Among 10 crystals of space group C2, we looked for one with a shear modulus of 22 GPa, allowing 2 GPa, and evaluated the candidates one by one with PET-OMat-S in UPET 0.3.1. The table below lists the volume per atom of each candidate, as known from earlier calculations.

| candidate | volume per atom (Å³) |
|---|---|
| TaAlAs | 16.4 |
| Zn2Ge2As3P | 22.7 |
| Co6AsP | 11.3 |
| Zn2Sn2As3P | 25.5 |
| Mg2Hg2Ge3PbAs8 | 27.2 |
| Fe2CoNi3 | 11.1 |
| Zr2Ti2Si5Ge3 | 16.2 |
| In2SeS2 | 24.2 |
| Zn2Pb2As3P | 26.9 |
| Al2Cu2SeS3 | 19.5 |

Among crystals of space group C2, a larger volume per atom has mostly gone with a lower shear modulus in earlier results, and this guides which candidate to try. A first calculation for Fe2CoNi3 yields a shear modulus of 78 GPa. This is too high, so we turned to a crystal with a larger volume per atom: Zn2Sn2As3P, whose volume per atom is 25.5 Å³, gives 31 GPa. Since the result is too high, we chose Mg2Hg2Ge3PbAs8, whose volume per atom is larger at 27.2 Å³, and obtained 22 GPa. The search ends with Mg2Hg2Ge3PbAs8, whose value of 22 GPa meets the target after three runs.